The question is at which strain along [111] under uniaxial stress the volume per atom of C (diamond) reaches 5.585 Å³, within 0.010 Å³. I answer it with r2SCAN calculations in the unnamed plane-wave code. The set of settings I can compute is fixed to -2.4, -1.2, 0, +1.2 and +2.4 %, and no other setting can be checked.

At +2.4 %, the first calculation yields 5.765 Å³. The result so far is too high. Since stretching a crystal usually gives it more volume, I move to 0 %, which gives 5.641 Å³.

From a straight line through the last two results, I expect the target near -1.1 %. At -1.2 %, the nearest setting I can use, the result is 5.580 Å³. That meets the target of 5.585 Å³ within the tolerance, and the search ends after three runs.